## Matching a target longitudinal speed of sound within crystals that contain nickel

Question: which of 14 crystals that contain nickel has a longitudinal speed of sound of 5.659 km/s, within 0.080 km/s? The longitudinal speed of sound is calculated with r2SCAN in the unnamed code, one candidate at a time.

Earlier calculations give the mean nearest-neighbour distance of each candidate:

```
candidate	structure	mean nearest-neighbour distance (Å)
Co2Ni4Pt3	C2/m	2.52
ZrTi3Ni4Ge4	P-43m	2.44
Al3NiPtIr	P4mm	2.55
YNiBi	half-Heusler	2.79
AlNiCu	P3m1	2.46
Al6Ni3PtRu2	P4/mmm	2.53
NiPtSi2	Pmn2_1	2.35
NiAgIr2	P4/mmm	2.66
Al3NiPtRh	P4mm	2.54
Al2Ni3Pt3	Fmmm	2.60
NiPdSn2	P-3m1	2.63
TaAlCoNi	P4mm	2.50
LuNi2	cubic Laves	2.62
Al4Ni3Ru	P4/mmm	2.50
```

The choice is guided by earlier results for crystals that contain nickel: a larger mean nearest-neighbour distance has mostly come with a lower longitudinal speed of sound.

1. Al2Ni3Pt3 comes first. Its longitudinal speed of sound is 5.289 km/s.
2. Since the result falls short of the target, the next candidate is chosen with a smaller mean nearest-neighbour distance. This is Al3NiPtIr, with a mean nearest-neighbour distance of 2.55 Å, and its calculation yields 5.338 km/s.
3. The result is too low. Next comes TaAlCoNi, whose mean nearest-neighbour distance is smaller (2.50 Å). It gives 5.680 km/s.

The result meets the target of 5.659 km/s, which ends the search with this crystal.